## Matching a wanted formation energy among crystals of space group C2/c

Here the aim is to find, among 11 crystals of space group C2/c, one with a formation energy of −0.67 eV/atom, within 0.06 eV/atom. The calculations use r2SCAN+D3(BJ) in VASP and cover one candidate at a time. For each candidate, the known mean atomic mass is listed below.

```
candidate  mean atomic mass (u)
TiCl4                      37.9
HgPSe3                     93.7
RuO4                       33.0
Sb2Te3                    125.3
VO4                        23.0
RuS4                       45.9
VS4                        35.8
VSe4                       73.4
TiBr4                      73.5
AsS                        53.5
VTe4                      112.3
```

The choice is guided by earlier results. For crystals of space group C2/c, those with a higher mean atomic mass mostly show a higher formation energy.

The search begins with VO4, which gives −1.20 eV/atom.

This lies below the target. A crystal with a higher mean atomic mass is tried next: RuS4, at 45.9 u. The result is 0.07 eV/atom.

On a straight line through the last two points, the target lies at a mean atomic mass of about 32.6 u. RuO4, with 33.0 u, is nearest among those left. Its result is −0.71 eV/atom.

This is the crystal that was looked for. The search ends here.